We seek the number of layers at which SnSe2 (CdI2 type) has a minimum direct gap of 2.47 eV, to within 0.02 eV. The answer comes from PBE0@PBE calculations run in GPAW. The crystal structures were relaxed beforehand with PBE+D3(BJ). Calculations are available only at 1, 2, 3 and 5 layers.

The search begins at 2 layers, which yields 2.24 eV. The result lies below the target. A single run gives no direction, so the next run is at 3 layers. This yields 2.20 eV. The last change took the value further from the target. The setting is moved to the other side, to 1 layer. The result is 2.47 eV. This lies within the tolerance of the target, and the search ends.